At which share of N replaced by C does the formation energy of Ta2N (P-31m) reach -0.70 eV/atom, within 0.02 eV/atom? Calculations with PET-MAD-S 1.6 in UPET answer this. Runs are possible only at 0, 33.3, 66.7 and 100 %.

We start at 66.7 %. The result is -0.82 eV/atom. The value is below the target. The direction is not yet known, so a second run follows at 33.3 %. It gives -0.95 eV/atom. By a linear estimate, the target lies at about 98 %. The next run is at 100 %, the nearest available setting. It yields -0.69 eV/atom. The target of -0.70 eV/atom is reached at 100 %, where the value is -0.69 eV/atom.